Tuning the film height of BiSbTe2Se (single layer) by biaxial strain in its plane

For BiSbTe2Se (single layer), the biaxial strain in its plane is adjusted until the film height comes to 7.36 Å, within 0.02 Å. The film height is calculated with r2SCAN+D3(BJ) in VASP. Runs are available only at -3, -1.5, 0, +1.5 and +3 %.

Run one is at 0 % and gives 7.15 Å. The value falls short of the target. With only one run the direction is unclear. At −1.5 %, the second run gives 7.26 Å.

A linear estimate from the last two runs puts the target near −2.9 %. The closest setting is −3 %, which gives 7.37 Å. No further runs are needed. The tolerance is met.